Crystals of space group Fmmm that contain silicon: selecting by density

Which of these 11 crystals of space group Fmmm that contain silicon has a density of 8.36 g/cm³, within 0.20 g/cm³? Each candidate is calculated in turn, with MACE-MPA-0 in MACE 0.3.16. The mean atomic mass of each candidate is already known:

```
candidate      mean atomic mass (u)
ZrSiO4                         30.6
HfSiO4                         45.1
FeSiGe                         52.2
ZrSi4GeSn2O16                  32.1
Ti4Si3Ge                       43.5
HfSiGe2Sn4O16                  45.1
SnSiO4                         35.1
SiGeO4                         27.5
HfTaSi                        129.2
W3Mo2Si10                      68.3
VMo2Si6                        45.7
```

Earlier results for crystals of space group Fmmm that contain silicon show a trend. Those with a higher mean atomic mass mostly have a higher density. This guides the choice.

VMo2Si6 is calculated first. It gives 5.70 g/cm³.

The last result is too low. So a crystal with a higher mean atomic mass is next: W3Mo2Si10, with 68.3 u. It gives 8.38 g/cm³.

This is the crystal that was sought.